Tuning the transverse strain of Al2Ir (antifluorite) by strain along [111] under uniaxial stress

The task is to locate the strain along [111] under uniaxial stress at which Al2Ir (antifluorite) reaches a transverse strain of 0.74 %, with a tolerance of 0.07 %. Calculations were done with LDA in SIESTA 5.4.2. Only the following settings can be checked: -2, -1, +1 and +2 %.

A first calculation at −1 % returns 0.36 %.

At this stage the value is too low. Given that a crystal that is stretched in one direction usually shrinks across it, −2 % is the setting to try. It returns 0.71 %. This lies within tolerance of the target of 0.74 %, and the search ends after two runs.